Search among crystals of space group Imm2 that contain tellurium for a target density

Starting from 9 crystals of space group Imm2 that contain tellurium, candidates were calculated one by one with PBE in VASP 6.6.1 to find one with a density of 6.84 g/cm³, within 0.08 g/cm³.

The table below gives the known mean atomic mass of each candidate.

| candidate | mean atomic mass (u) |
|---|---|
| ZnHg2Te3 | 141.56 |
| Zn3Te2Se | 88.39 |
| ZnCd2Te2Se | 104.06 |
| Cd5TeSeS3 | 86.48 |
| Zn3Cd4Te7 | 109.93 |
| Hg3Te2Se | 155.99 |
| TaNbTeC | 103.37 |
| Cd3Te2Se | 111.90 |
| MgHg2Te2Se | 126.61 |

The choice of the next candidate was guided by earlier results for crystals of space group Imm2 that contain tellurium: in these, a higher mean atomic mass was mostly found together with a higher density.

The first candidate was Cd3Te2Se, with a density of 5.47 g/cm³. The value fell short of the target, so the search moved to a higher mean atomic mass, taking MgHg2Te2Se (126.61 u). It gave 6.26 g/cm³. From the last two results, a straight line pointed to a mean atomic mass of about 137.41 u. The remaining crystal closest to this was ZnHg2Te3, with 141.56 u. Its result was 6.87 g/cm³. This was the crystal that had been looked for, and the search ended after three runs.